# Screening of crystals that contain calcium for a chosen value of the band gap

This search targets a band gap of 9.6 eV (within 0.3 eV) among 9 crystals that contain calcium. I calculate candidates one by one with mTASK in VASP 6.6.1. All structures were relaxed with r2SCAN prior to the calculations reported here.

The following table lists the mean atomic mass of all candidates, which is known beforehand.

| candidate | structure | mean atomic mass (u) |
|---|---|---|
| Ca2HgC3N6 | C2/m | 33.40 |
| CaGe2 | rutile | 61.78 |
| CaMoO4 | I4_1/a | 33.34 |
| Ca5SeS4 | C2/m | 40.76 |
| CaMg2BiN | P4/mmm | 62.34 |
| CaSO4 | Cmcm | 22.69 |
| CaF2 | fluorite | 26.02 |
| CaMg2PN | P4/mmm | 26.73 |
| CaMgSn2O6 | R3 | 39.78 |

Earlier results for crystals that contain calcium show that those with a higher mean atomic mass mostly have a smaller band gap. I use this trend to guide the choice of the next candidate.

I begin with CaMgSn2O6 and find a band gap of 4.8 eV. The result falls short of the target. I therefore choose CaSO4, whose mean atomic mass is lower at 22.69 u, and obtain 9.4 eV. The value agrees with 9.6 eV within the tolerance, so this crystal is the answer to the search.